Pressure required for a target band gap in SrSnBr4 (P4/nmm)

Calculations with r2SCAN+rVV10 in VASP 6.6.1 are used to find the pressure at which SrSnBr4 (P4/nmm) has a band gap of 2.77 eV, within 0.02 eV. Runs are possible only at the following settings: 0, 1, 2, 3 and 4 GPa.

At 0 GPa, a value of 2.85 eV is obtained in the first run.

2 GPa was chosen next and gave 2.69 eV. It was selected because the first run, made at an extreme setting, gave a value that was too high, which leaves only the settings on one side.

A linear estimate from the last two runs places the target at about 1.0 GPa. The run is made at 1 GPa, the nearest available setting, and gives 2.76 eV.

This lies within the tolerance of the target, and the search is stopped here.